**Looking through crystals that contain aluminium for a given shear modulus**

Which of these 12 crystals that contain aluminium has a shear modulus of 52.9 GPa, within 4.0 GPa? The shear modulus is calculated for one candidate at a time with PET-OMat-S in UPET. Earlier calculations give the volume per atom for each candidate:

\begin{tabular}{lrr}
\hline
candidate & structure & volume per atom (Å³) \\
\hline
Al3CoNiRh & Immm & 12.5 \\
Al4AsP3 & P6\_3mc & 21.5 \\
HfAlC2 & P4/mmm & 11.5 \\
Al5BiSb4 & R3m & 30.8 \\
AlGa2As2N & Cm & 18.8 \\
Al7Ni & P-6m2 & 15.5 \\
ScAl2InN4 & P2/m & 10.3 \\
ScAl5N6 & P3m1 & 11.3 \\
Al4NiCu2Ru & Pmmm & 13.0 \\
TiAlCu & P3m1 & 14.9 \\
TbYAl8 & Imm2 & 19.1 \\
AlPtIr & P3m1 & 14.7 \\
\hline
\end{tabular}

The choice is guided by earlier results for crystals that contain aluminium. There, crystals with a larger volume per atom mostly had a lower shear modulus.

1. For ScAl2InN4, the first candidate, the calculation gives 131.6 GPa.
2. The result is too high. We move to Al4AsP3, whose volume per atom is larger at 21.5 Å³, and get 44.7 GPa.
3. The linear estimate is a volume per atom of about 20.4 Å³. TbYAl8, whose volume per atom is 19.1 Å³, comes nearest and gives 47.1 GPa.
4. Drawing a straight line through the last two results, the target should lie near a volume per atom of 13.3 Å³. The closest remaining candidate is Al4NiCu2Ru (13.0 Å³), which gave 67.2 GPa.
5. By a linear estimate, the target needs a volume per atom of about 17.3 Å³. Among the remaining crystals, AlGa2As2N is closest at 18.8 Å³. Its result is 50.1 GPa.

This is the crystal we were looking for, so the search stops here.